The question is which of these 12 crystals of space group Im-3m has a density of 2.542 g/cm³, within 0.400 g/cm³. The density is calculated with PBE in VASP, one candidate at a time. The table below gives the known mean atomic mass of each candidate.

```
candidate,mean atomic mass (u)
Si4Sn,46.2
La3Ir5,172.2
Ta4Ge,159.3
Na3F4,20.7
Fe5Co3,57.0
SiSe4,68.8
AgRh4,103.9
LiH3,2.5
Cs4Sb,130.7
SnC4,33.4
Sn4S,101.4
Ir3O,148.2
```

Among crystals of space group Im-3m, a higher mean atomic mass has mostly gone with a higher density in earlier results, so the next candidate is chosen accordingly. First up is SiSe4. Its density comes out at 4.954 g/cm³. To bring the value down, the next candidate has a lower mean atomic mass: Si4Sn (46.2 u). The result is 3.306 g/cm³. A linear estimate from the last two points places the target near a mean atomic mass of 35.7 u. The nearest candidate left is SnC4 (33.4 u), which gives 4.158 g/cm³. Against the rule of thumb, SnC4 took the value further from the target. Clearly the mean atomic mass does not decide everything, and the search continues. To bring the value down, the next candidate has a lower mean atomic mass: Na3F4 (20.7 u). The result is 2.687 g/cm³. With this result inside the tolerance, the search is complete after four runs.